The aim was to find, among 9 crystals that contain phosphorus, one whose density is 2.38 g/cm³ to within 0.10 g/cm³. I used PET-MAD-S 1.6 in UPET 0.3.1 and calculated one candidate at a time. The table below gives the known mean atomic mass of every candidate.

\begin{tabular}{lrr}
\hline
candidate & structure & mean atomic mass (u) \\
\hline
Al2Ga3InP3N3 & P31m & 43 \\
Y2Hf3PC4 & R3m & 79 \\
MgCdPF & P-6m2 & 47 \\
Al7As5P2 & R3m & 45 \\
Zn2PbP2 & P-4m2 & 80 \\
AlIn4BAs5P & Cm & 75 \\
Ga2InP3 & Imm2 & 58 \\
Al2In4AsP5 & Pmm2 & 62 \\
Mg3P2 & P-3m1 & 27 \\
\hline
\end{tabular}

For crystals that contain phosphorus, earlier results indicate that a higher mean atomic mass mostly goes with a higher density, and I chose the candidates with this in mind.

A first run for MgCdPF gives 3.77 g/cm³.

The result lies above the target, so the next candidate was Mg3P2, with a lower mean atomic mass of 27 u. Its result is 2.31 g/cm³.

This crystal meets the target of 2.38 g/cm³, and I ended the search here.